Tuning the density of WO3 (ReO3 type) by biaxial strain in the (001) plane

The question is at which biaxial strain in the (001) plane the density of WO3 (ReO3 type) reaches 6.81 g/cm³, within 0.02 g/cm³. I answer it with PBEsol calculations in Quantum ESPRESSO. The settings open to me are 0, +0.8, +1.6 and +2.4 %. Nothing in between can be run.

A first calculation at +1.6 % yields 6.77 g/cm³.

Status: the value is too low. From physics, stretching a crystal usually lowers its density. I therefore ran 0 % next, which returned 6.97 g/cm³.

Somewhere between 0 % and +1.6 % the result should pass the target. At +0.8 %, inside that range, I get 6.87 g/cm³.

No setting meets the target. The target of 6.81 g/cm³ lies between the results for +0.8 % and +1.6 %, which are neighbours, but neither is within tolerance. The closest is +1.6 % with 6.77 g/cm³. A straight line between the two results reaches 6.81 g/cm³ at about +1.28 %.